# Selection from crystals that contain tungsten by minimum direct gap

The search covers 14 crystals that contain tungsten, with a target minimum direct gap of 1.579 eV and a tolerance of 0.050 eV. The minimum direct gap of one candidate at a time is calculated with rev-vdW-DF2 in Quantum ESPRESSO.

Earlier calculations give the following values of volume per atom for the candidates.

```
candidate	structure	volume per atom (Å³)
WTeSe	P3m1	23.09
WO2F2	Cmcm	13.05
WMo3Se8	P-6m2	20.59
WMo3Te2Se6	P3m1	21.76
WMoTe2S2	Cm	22.30
WMoSe4	P-6m2	20.53
Cu2WSe2S2	P2	22.73
W3MoSe8	Pmm2	20.62
WSe2	R3m	20.66
WMo2Te4Se2	P3m1	24.61
W2Mo2SeS7	P3m1	18.26
WMoSe2S2	P3m1	19.29
WMoTe3S	Imm2	23.80
WMoS4	P-6m2	17.99
```

The choice of candidates follows a trend seen in earlier results for crystals that contain tungsten, where a larger volume per atom mostly goes with a smaller minimum direct gap.

First, WMo2Te4Se2 is calculated. Its minimum direct gap is 0.567 eV. The value lies below the target, so WSe2, whose volume per atom is smaller at 20.66 Å³, is calculated next. It gives 1.614 eV. The search ends here, since this crystal meets the target within the tolerance.